Target mean nearest-neighbour distance for VB2 (P6/mmm) through adjustment of the biaxial strain in the (0001) plane

Using LAK in VASP, we look for the biaxial strain in the (0001) plane at which the mean nearest-neighbour distance of VB2 (P6/mmm) equals 1.910 Å to within 0.002 Å. For this question the available settings are -2.4, -1.6, -0.8 and 0 %. Intermediate values cannot be run.

We start at 0 % and obtain 1.922 Å. The result so far is too high, and stretching a crystal usually moves its atoms apart. On that basis the search continues with -0.8 %, which returns 1.911 Å. This is within the tolerance, so the search ends here.